### Target work function search across films that contain gallium

We go through 12 films that contain gallium one at a time, computing the work function with LDA in CP2K 2026.2, until one lands within 0.030 eV of 4.025 eV. The table lists the mean nearest-neighbour distance of every candidate, taken from earlier calculations.

```
candidate	crystal structure	film	mean nearest-neighbour distance (Å)
ZrGa3(100)	–	10 Å, Ga at the surface	2.694
Al6Ga(100)	C2/m	9.4 Å	2.745
Zr5Ga9Cd6(100)	–	10 Å, Cd at the surface	2.775
GaAlP2(001)	Pmmn	14.4 Å	2.462
Ga2BSb2As(100)	Imm2	5.9 Å	2.261
Zn3Ga2(10-10)	–	12 Å, Ga at the surface	2.597
La2GaCo2Si(100)	–	8 Å, Ga at the surface	2.438
Zr5Al6Ga9(100)	–	10 Å, Al at the surface	2.693
AlGa2As3(001)	–	8 Å, Ga at the surface	2.585
Al2GaNi2(11-20)	P3m1	6.0 Å	2.359
La3Ga4Hg2(11-20)	–	8 Å, Ga at the surface	2.970
Zr5Ga9Si6(100)	–	10 Å, Si at the surface	2.655
```

The choice follows a trend from earlier results: in films that contain gallium, the mean nearest-neighbour distance and work function mostly move in opposite directions, so a larger mean nearest-neighbour distance points to a smaller work function. We begin the search at GaAlP2(001), which yields 5.099 eV. Too high. We pick La3Ga4Hg2(11-20) with a larger mean nearest-neighbour distance of 2.970 Å and obtain 4.027 eV. The result meets the target of 4.025 eV, so this crystal is the answer.